For AlSb (zinc blende), the share of Al replaced by Ga is sought at which the density equals 4.924 g/cm³ within a tolerance of 0.070 g/cm³. The calculations are done with PET-MAD-S 1.6+D3(BJ) in UPET. A run may be performed at each of the settings 0, 25, 50, 75 and 100 %, but at no other setting.

The first run, at 75 %, gives 5.249 g/cm³. This value is too high. Since a single run does not show in which direction to move, a second run is made at 100 %. It gives 5.595 g/cm³. Drawing a straight line through the last two points puts the target near 52 %. The next run is therefore made at 50 %, the nearest available setting, and gives 4.908 g/cm³. The result agrees with the target of 4.924 g/cm³ within the tolerance, so the search is complete after three runs.